The search looks among 10 crystals of three elements for one with a band gap of 1.712 eV, within 0.200 eV. Candidates are calculated one by one with HSE06@PBE in GPAW 26.7.0. Before these calculations, all structures had been relaxed with r2SCAN.

Below, each candidate is listed with its known mean atomic mass.

```
candidate        mean atomic mass (u)
CaBiO3 (P2_1/c)                  59.4
Zn2PI (P3m1)                     72.2
ZrSnO4 (C2)                      45.7
Na3YBr6 (Fm-3m)                  63.7
SiGeO4 (P-6m2)                   27.5
NaSbF6 (Fm-3m)                   32.3
Ge5Te4S (Cm)                     90.6
AlGa2As3 (Pm)                    65.2
Si5SnC6 (R3)                     27.6
Cs4Te5Se (Cm)                   124.9
```

The choice among crystals of three elements is guided by earlier results. Within crystals of three elements, a higher mean atomic mass mostly comes with a smaller band gap. The first candidate is Si5SnC6, with a band gap of 3.279 eV. This is too high, so a crystal with a higher mean atomic mass is next: ZrSnO4, at 45.7 u. It gives 4.340 eV. Contrary to the rule, ZrSnO4 leads away from the target. The mean atomic mass alone does not decide the outcome, and the search continues. With the value too high, the next candidate is Zn2PI, with a higher mean atomic mass (72.2 u). It yields 1.746 eV. The search ends with this crystal, which meets the target of 1.712 eV after three runs.